This search goes through 9 crystals that contain cadmium to find an effective electron mass of 0.23 mₑ within 0.02 mₑ. The calculations use PBE in VASP 6.6.1, one candidate at a time.

The band gap of each candidate is known from earlier calculations. The values are listed below.

```
candidate    structure  band gap (eV)
LiCdPO4            I-4           3.15
CaCdF4            R-3m           4.23
Ca3CdC4O12         P-1           3.91
MgCd2HgS4         Amm2           0.84
Mg3CdTe2Se2       Cmm2           1.51
AlGaCdS4            P2           2.40
Zn2CdHgS4        P-42m           0.88
ZnCdHgS3            Cm           0.64
ZnCdSeS             Pm           0.83
```

Earlier results are available for crystals that contain cadmium. They show that the effective electron mass mostly rises with the band gap, so a larger band gap points to a larger effective electron mass. This guides the selection.

For ZnCdHgS3, the first candidate, the effective electron mass is 0.08 mₑ.

This result is too low, so the next candidate should have a larger band gap. It is Mg3CdTe2Se2, with a band gap of 1.51 eV, and gives 0.16 mₑ.

Drawing a straight line through the last two results gives a band gap near 2.27 eV. AlGaCdS4, with a band gap of 2.40 eV, is the nearest candidate left and yields 0.24 mₑ.

This crystal is the one that was sought. Its value matches the target of 0.23 mₑ within the tolerance.